# Finding the biaxial strain in the (10-10) plane at which Mg5ZnO6 (P31m) reaches a set density

Using r2SCAN in VASP, I search for the biaxial strain in the (10-10) plane that gives Mg5ZnO6 (P31m) a density of 3.259 g/cm³, with a tolerance of 0.005 g/cm³. Only the following settings can be used for a run: 0, +1, +2 and +3 %.

Starting at 0 %, I get 3.325 g/cm³. At this point the result was too high. It is known that stretching a crystal usually lowers its density, so the next run used +2 % and gave 3.257 g/cm³. This result is close enough to the target of 3.259 g/cm³, and I end the search after two runs.